Locating a crystal with a chosen maximum zone-centre phonon frequency without LO shift among crystals that contain germanium

The question here is which of 14 crystals that contain germanium has a maximum zone-centre phonon frequency without LO shift of 255 cm⁻¹ to within 10 cm⁻¹. We calculate the maximum zone-centre phonon frequency without LO shift candidate by candidate with LDA, using CP2K.

We start from the mean atomic mass, known in advance for all candidates:

| candidate | structure | mean atomic mass (u) |
|---|---|---|
| Si3Ge3N8 | R3 | 30 |
| SiGeSn2 | P2_1/m | 85 |
| SiGe3 | P-3m1 | 61 |
| CoGe2 | fluorite | 68 |
| K2Ge2Br3Cl3 | P-4m2 | 57 |
| Si5GeSn2 | P-42m | 56 |
| SiGe7 | P-43m | 67 |
| Si3Ge | C2/m | 39 |
| ZnSiGe2Te2 | R3m | 82 |
| GeSnS2 | P4/mmm | 64 |
| SiGe | I-4m2 | 50 |
| Al2Ge2S5 | P-3m1 | 40 |
| SiGe5 | Imm2 | 65 |
| GeSnS2 | Pm | 64 |

Earlier work on crystals that contain germanium shows that their mean atomic mass and maximum zone-centre phonon frequency without LO shift mostly move in opposite directions: a higher mean atomic mass tends to mean a lower maximum zone-centre phonon frequency without LO shift. This informs our choice.

The search starts with GeSnS2 (P4/mmm), which gives 177 cm⁻¹.

The result falls short of the target, which points to a lower mean atomic mass. We therefore take K2Ge2Br3Cl3 (57 u) and obtain 222 cm⁻¹.

A linear estimate from the two latest results points to a mean atomic mass around 52 u, and SiGe (50 u) is the nearest candidate still left. It gives 252 cm⁻¹.

This is close enough to 255 cm⁻¹ to satisfy the tolerance, and we take this crystal as the result.